Among 10 crystals of space group R3, one is sought whose band gap equals 1.417 eV to within 0.100 eV. Candidates are calculated in turn with PBE, using VASP 6.6.1. These calculations start from structures that had been relaxed with PBEsol. Each candidate is listed below with its mean atomic mass, a quantity already known:

\begin{tabular}{lr}
\hline
candidate & mean atomic mass (u) \\
\hline
ScGaIn2O6 & 44 \\
MgZnGe2O6 & 33 \\
Li7SbO6 & 19 \\
ScCr2CuSe6 & 69 \\
WGe3Pb3O12 & 64 \\
Ga5InN6 & 46 \\
Ce2SnPbO6 & 70 \\
Nb3AlCuMo3 & 82 \\
Hf3Ge3N8 & 62 \\
Li7BiO6 & 25 \\
\hline
\end{tabular}

Among crystals of space group R3, a higher mean atomic mass has generally gone together with a smaller band gap in earlier results, and the search makes use of this.

The first candidate is Li7BiO6, for which the band gap comes out as 2.224 eV. Being too high, this result points to a crystal with a higher mean atomic mass. The choice falls on MgZnGe2O6 (33 u), which yields 2.969 eV. Against the expected tendency, MgZnGe2O6 lies further from the target. Evidently the mean atomic mass does not determine the result alone. The search proceeds. A higher mean atomic mass is called for, as the last value was too high. For Hf3Ge3N8, with a mean atomic mass of 62 u, the calculation gives 1.310 eV. As the result falls short of the target, the next candidate should have a lower mean atomic mass. Ga5InN6, with 46 u, gives 1.401 eV. This crystal therefore meets the requirement, and the search ends.